The biaxial strain in the (0001) plane at which Zn3SeS2 (P3m1) reaches a given density

The runs below search for the biaxial strain in the (0001) plane that gives Zn3SeS2 (P3m1) a density of 4.11 g/cm³, allowing 0.01 g/cm³ either way. They were done with optB88-vdW in SIESTA. Within this data set, results can only be looked up at 0, +1.5, +3 and +4.5 %.

The first setting tried is 0 %, and the result is 4.36 g/cm³. The value so far is too high. Since stretching a crystal usually lowers its density, the next run uses +3 %, which gives 4.19 g/cm³.

A linear estimate from the last two runs gives about +4.4 %. The next run is therefore at +4.5 %, the nearest available setting, and the result is 4.11 g/cm³. The target is met at +4.5 %, with a result of 4.11 g/cm³. This took three runs.